Finding the number of layers that gives ZrS2 (CdI2 type) a target ionisation energy

Calculations with LDA in SIESTA are used to find out at which number of layers the ionisation energy of ZrS2 (CdI2 type) equals 6.311 eV, to within 0.005 eV. The crystal structures used here were relaxed beforehand with PBE+D3(BJ). Only the settings 1, 2, 3 and 4 layers can be computed.

A first run is made at 1 layer. It gives 6.403 eV.

Because the first run was made at an extreme setting and came out too high, every remaining choice lies on one side of it. The workflow therefore moves to 2 layers, and this run returns 6.369 eV.

Since the result moved toward the target but fell short, the next setting is 4 layers, further in the same direction. It gives 6.308 eV.

That is close enough to the target of 6.311 eV, and the search stops after three runs.